Finding the pressure that gives Al2GaInSb4 (Pmm2) a chosen density

At which pressure does the density of Al2GaInSb4 (Pmm2) reach 5.02 g/cm³, within 0.02 g/cm³? We answer this with calculations using PBE in CP2K 2026.2. The runs are limited to 0, 1, 2, 3 and 4 GPa.

We start at 0 GPa. The result is 4.72 g/cm³. The last result was too low. The next step follows from the fact that pressure raises the density. We therefore try 2 GPa. The run gives 4.92 g/cm³. Draw a straight line through the last two results. It meets the target near 3.0 GPa. The closest setting we can use is 3 GPa, which gives 5.01 g/cm³. This result matches 5.02 g/cm³ within the tolerance. So the search is complete.